This search looks for the share of As replaced by S at which the lattice parameter a of AlGa2As3 (Cm) comes to 20.8845 Å, within 0.0030 Å, using PBEsol in GPAW 26.7.0. For this question, the workflow performs runs at 0, 4.17, 8.33 and 16.67 % and at no intermediate setting.

The first run, at 4.17 %, gives 20.8773 Å.

The value lies below the target. A single run gives no direction, so we try 0 % next and obtain 20.8840 Å. The result matches the target of 20.8845 Å within the tolerance, and the search stops after two runs.